## AlB6Sb7 (Cm): reaching a target density by varying the strain along [100] under uniaxial stress

Our aim is a density of 5.554 g/cm³ for AlB6Sb7 (Cm), within 0.007 g/cm³, by choosing the strain along [100] under uniaxial stress. We find the right setting through PBE calculations done with VASP. For this question, results are available only for -2.4, -1.2, 0, +1.2 and +2.4 %.

A first run at 0 % gives a value of 5.632 g/cm³. The result is too high. Physics helps with the next choice here: stretching a crystal usually lowers its density. Following this, we move to +2.4 %, which gives 5.558 g/cm³. Since this falls within the tolerance, the search ends after two runs.